The search covers 11 crystals of space group Pmm2, of which one with a longitudinal speed of sound of 3.2 km/s, to within 0.1 km/s, is required. Each candidate is calculated individually with PET-OMat-S in UPET 0.3.1. The table below gives the mean atomic mass of every candidate, which is known in advance.

| candidate | mean atomic mass (u) |
|---|---|
| MnCoNiPt | 91.9 |
| Ru5Mo3 | 99.2 |
| Ni5PdSn2 | 79.7 |
| Co4Ni5Cu3 | 60.0 |
| Ag2AuRu | 128.4 |
| Mg2Zn2Te3S | 74.3 |
| Mg2Hg2Te3S | 108.1 |
| HfWO5 | 63.2 |
| Ga6Sb5P | 88.2 |
| Cd4TeSe2S | 95.9 |
| TaVN2 | 65.0 |

Previous results for crystals of space group Pmm2 indicate that the longitudinal speed of sound is mostly lower where the mean atomic mass is higher. This relation informs the selection.

For Mg2Zn2Te3S, the first candidate, the calculation yields 3.9 km/s.

The result lies above the target. A candidate with a higher mean atomic mass is therefore selected, namely Ni5PdSn2, at 79.7 u, and its calculation yields 4.8 km/s.

Contrary to the rule of thumb, the calculation for Ni5PdSn2 moves the result away from the target, so factors other than the mean atomic mass must play a part. The search continues. Being too high, this value points to a crystal with a higher mean atomic mass. Mg2Hg2Te3S, with 108.1 u, is calculated next and gives 3.2 km/s.

The result matches the target of 3.2 km/s, so this crystal is the one sought.